Search for a target longitudinal speed of sound among crystals that contain potassium

Which of 11 crystals that contain potassium has a longitudinal speed of sound of 5.315 km/s, within 0.200 km/s? The longitudinal speed of sound is calculated with LDA in GPAW, one candidate at a time. The table below gives the known mean atomic mass of every candidate.

| candidate | structure | mean atomic mass (u) |
|---|---|---|
| K2TeCl6 | Fm-3m | 46.5 |
| K2Li2TeS | Imma | 42.0 |
| K2Li2SeS | Imma | 33.9 |
| KYO2 | R-3m | 40.0 |
| KSnBi | P6_3mc | 122.3 |
| KScTi2O6 | Fm-3m | 27.6 |
| KNbO2 | P6_3/mmc | 41.0 |
| KYS2 | R-3m | 48.0 |
| KScO2 | R-3m | 29.0 |
| KSnP | P6_3mc | 62.9 |
| KLaO2 | R-3m | 52.5 |

Among crystals that contain potassium, a higher mean atomic mass has mostly gone with a lower longitudinal speed of sound in earlier results, and the search uses this as a guide.

Starting with KNbO2, the result is 7.380 km/s.

This lies above the target. With its higher mean atomic mass of 62.9 u, KSnP is calculated next and gives 4.129 km/s.

Joining the last two results by a straight line gives about 54.9 u as the mean atomic mass for the target. KLaO2, with 52.5 u, is nearest among those left and gives 5.186 km/s.

This crystal meets the target of 5.315 km/s within the tolerance, and the search stops.